## Finding the pressure that gives NbSe2F (Amm2) a chosen lattice parameter a

The question is at which pressure the lattice parameter a of NbSe2F (Amm2) reaches 4.1334 Å, within 0.0070 Å. We answer it with PBE calculations in CP2K 2026.2. The runs can only be carried out at the following settings: 0, 2, 4, 6 and 8 GPa.

The starting point is 0 GPa, with a result of 4.1900 Å. Known from physics: pressure usually shortens the lattice parameters. With the current value too high, the search moves to 2 GPa and obtains 4.1359 Å. With this, the target of 4.1334 Å is met within the tolerance, and the search stops.